Search over pressure for a target mean nearest-neighbour distance in Cs2O (R-3m)

For Cs2O (R-3m), the pressure is adjusted until the mean nearest-neighbour distance comes to 2.83 Å, within 0.01 Å. The mean nearest-neighbour distance is calculated with PET-OMat-S in UPET 0.3.1. Runs are available only at 0, 0.5, 1 and 1.5 GPa.

The first run, at 0 GPa, gives 2.89 Å.

The last result was too high. The next setting was chosen on the side indicated by a known effect. That effect is that pressure usually brings the atoms closer together. With 1 GPa, the value is 2.85 Å.

A straight line through the last two results meets the target near 1.50 GPa. The run at 1.5 GPa gives 2.83 Å.

No further runs are needed. The tolerance is met.

The following table gives every run from the text above. The rows follow the order of the runs.

```
pressure (GPa)  mean nearest-neighbour distance (Å)
0                                              2.89
1                                              2.85
1.5                                            2.83
```